### Searching films with (010) faces that contain silicon for a target work function

Which of 12 films with (010) faces that contain silicon has a work function of 3.0 eV, within 0.1 eV? Candidates are calculated one at a time with PBEsol using VASP.

Each candidate has a known mean nearest-neighbour distance from previous calculations. The table shows these values.

| candidate | crystal structure | film | mean nearest-neighbour distance (Å) |
|---|---|---|---|
| CoNiSi2(010) | Pmn2_1 | 15.5 Å | 2.254 |
| ZrNiSi2(010) | Pmn2_1 | 11.3 Å | 2.425 |
| NiSi2SbP2(010) | – | 11 Å, Sb at the surface | 2.317 |
| Ni2SiGe(010) | P2_1/m | 8.5 Å | 2.267 |
| ZrTiSi4(010) | Amm2 | 7.2 Å | 2.491 |
| PdPt4Si2Ge(010) | – | 12 Å, Pd at the surface | 2.376 |
| PdPtSi2(010) | Pmn2_1 | 16.7 Å | 2.413 |
| PdPtSi(010) | Amm2 | 9.3 Å | 2.423 |
| ZrRuSi2(010) | Pmc2_1 | 21.2 Å | 2.492 |
| ZrPtSi2(010) | Pmc2_1 | 6.9 Å | 2.506 |
| Si3Sn2C(010) | Imm2 | 17.7 Å | 2.223 |
| HfTiSiGe(010) | P2_1/m | 7.4 Å | 2.531 |

Candidates are chosen with one trend in mind. In earlier results for films with (010) faces that contain silicon, those with a larger mean nearest-neighbour distance mostly show a smaller work function.

1. Candidate one is NiSi2SbP2(010). Its calculated work function is 4.5 eV.
2. The value is too high. The next crystal, ZrPtSi2(010), has a larger mean nearest-neighbour distance of 2.506 Å. The result is 3.1 eV.

The result is within the tolerance of the target. This crystal is the answer, found after two runs.